## Locating the pressure that yields a desired c-axis product of resistivity and mean free path for CuSn (NiAs type)

The aim is a c-axis product of resistivity and mean free path of 10.289 ×10⁻¹⁶ Ω m² (tolerance 0.020 ×10⁻¹⁶ Ω m²) for CuSn (NiAs type), to be reached by varying the pressure. Calculations use PBEsol in VASP 6.6.1. No setting other than 0, 3, 6 and 9 GPa can be sampled.

The first run, at 0 GPa, gives 9.985 ×10⁻¹⁶ Ω m².

The first run used a setting at one end of the available range and gave a value below the target, so only settings on one side remain. The next run, at 3 GPa, gives 10.050 ×10⁻¹⁶ Ω m².

The change was in the right direction but too small. Moving further, to 9 GPa, yields 10.355 ×10⁻¹⁶ Ω m².

The target lies between the results at 3 GPa and 9 GPa, so 6 GPa is next. It gives 10.281 ×10⁻¹⁶ Ω m².

This value falls inside the tolerance, which concludes the search.

An interpolation between runs gives about 6.32 GPa for exactly 10.289 ×10⁻¹⁶ Ω m².